# Crystals of two elements with a target maximum zone-centre phonon frequency without LO shift: a computational search

Among 12 crystals of two elements, we seek one with a maximum zone-centre phonon frequency without LO shift of 509 cm⁻¹ within 20 cm⁻¹. The maximum zone-centre phonon frequency without LO shift is calculated for one candidate at a time with MACE-MPA-0 in MACE 0.3.16. The following table gives the volume per atom of the candidates, taken from previous calculations.

| candidate | structure | volume per atom (Å³) |
|---|---|---|
| Nb5Mo3 | P4/mmm | 17.16 |
| Co3S4 | Fd-3m | 14.29 |
| ZrO2 | I4_1/amd | 14.99 |
| ZrC | R3m | 15.98 |
| CaO2 | I4/mmm | 12.82 |
| Hf3Nb2 | P3m1 | 20.69 |
| Pt3Mo2 | P-3m1 | 15.86 |
| TaRh3 | Cu3Au type | 14.87 |
| NbW3 | Cu3Au type | 17.35 |
| LaTe | rock salt | 34.10 |
| SiSn | R-3m | 27.06 |
| Co2Sn3 | P-4c2 | 18.08 |

The choice of the next candidate is informed by earlier results for crystals of two elements, in which the maximum zone-centre phonon frequency without LO shift tends to be lower where the volume per atom is larger.

Calculation of the maximum zone-centre phonon frequency without LO shift of SiSn, the first candidate, gives 355 cm⁻¹. The result being too low, the search proceeds to Hf3Nb2, whose volume per atom of 20.69 Å³ is smaller. It returns 150 cm⁻¹. Contrary to the rule of thumb, Hf3Nb2 moved the result away from the target. Evidently the volume per atom does not account for everything, and the search goes on. With the result too low, CaO2 is selected for its smaller volume per atom (12.82 Å³). Its calculated value is 827 cm⁻¹. A straight line through the last two results places the target at a volume per atom of about 16.52 Å³. Among the remaining candidates, ZrC (15.98 Å³) comes closest and gives 519 cm⁻¹. With this result, the desired crystal has been found after four runs in total.